# Search among crystals of three elements for a crystal with the wanted longitudinal speed of sound

Which of these 15 crystals of three elements comes to a longitudinal speed of sound of 7.3 km/s within 0.2 km/s? Candidates are taken one at a time, with optB88-vdW calculations in CP2K 2026.2.

Known values of mean atomic mass for all candidates:

```
candidate         structure  mean atomic mass (u)
LuPd2Sn             Heusler                   127
LaTlSe2                R-3m                   125
GaAlAs2               P-4m2                    62
ZnSiN2                 P3m1                    30
LaTlS2                 R-3m                   102
Ti3AuC                Pm-3m                    71
TiPdGe         half-Heusler                    76
SrTiO3     cubic perovskite                    37
InBSb2                  R3m                    92
Rb4IBr3               Pm-3m                    89
Si2Ge3Sn               Imm2                    65
ZrPdSn         half-Heusler                   105
ZrGeN2                 R-3m                    48
TaNbC2               P4/mmm                    74
ZrSiS                P4/nmm                    50
```

Previous results suggest that, for crystals of three elements, the longitudinal speed of sound is mostly lower where the mean atomic mass is higher. Candidates are picked with this in mind.

Starting with GaAlAs2: 5.2 km/s.

Since that is too low, ZnSiN2 is run next for its lower mean atomic mass (30 u). It gives 7.8 km/s.

A straight line through the last two results puts the target at a mean atomic mass of about 36 u. Of those left, SrTiO3 (37 u) is nearest, and it gives 8.1 km/s.

Against expectation, SrTiO3 lands further from the target. Mean atomic mass is evidently not the only factor, and the search continues. As the result is above the target, the next candidate should have a higher mean atomic mass. ZrSiS, at 50 u, comes out at 7.1 km/s.

This crystal is the one sought, and the search ends.